Thickness of a film with (11-20) faces as a means of setting the electron affinity of GaAlN2 (R3m)

For GaAlN2 (R3m), we seek the thickness of a film with (11-20) faces that yields an electron affinity of 4.01 eV to within 0.02 eV, by means of rSCAN calculations in VASP. The calculations employ structures relaxed in advance with PBE. The search is restricted to the discrete settings 4.7, 6.3, 7.9 and 9.5 Å.

The first calculation, at 6.3 Å, gives 3.74 eV. As the result lies below the target and the direction of change is not yet known, a second calculation is carried out at 9.5 Å. It gives 3.65 eV. As the last step went the wrong way, a run on the other side, at 4.7 Å, is made. This yields 4.00 eV. The result agrees with 4.01 eV to within the tolerance, so the search ends here, after three runs in total.